# A search among crystals that contain germanium for a given band gap

Among 8 crystals that contain germanium, one with a band gap of 0.5 eV, within 0.1 eV, is sought. Candidates are calculated one at a time with optB88-vdW in VASP. The calculations start from structures relaxed earlier with r2SCAN+rVV10. The mean atomic mass of each candidate is already known and is listed below.

\begin{tabular}{lr}
\hline
candidate & mean atomic mass (u) \\
\hline
GeSnSeS (Pm) & 75.59 \\
GeSnSeS (P2\_1/m) & 75.59 \\
Ge2SeS (Pm) & 64.07 \\
GeSnTeSe (Pm) & 99.48 \\
ScGeSbTe4 (R3m) & 107.11 \\
Ge2Sn2TeSe2S (Pm) & 87.54 \\
HfTa2GeO8 (Pmm2) & 61.75 \\
HfTi2GeO8 (Pmm2) & 39.57 \\
\hline
\end{tabular}

Earlier results for crystals that contain germanium show that those with a higher mean atomic mass mostly have a smaller band gap. The choice of candidate follows this rule. The calculation for HfTi2GeO8, taken first, yields 2.2 eV. Since the result lies above the target, the next candidate should have a higher mean atomic mass. The choice is GeSnTeSe (99.48 u), giving 0.5 eV. This crystal matches the target, and the search ends here.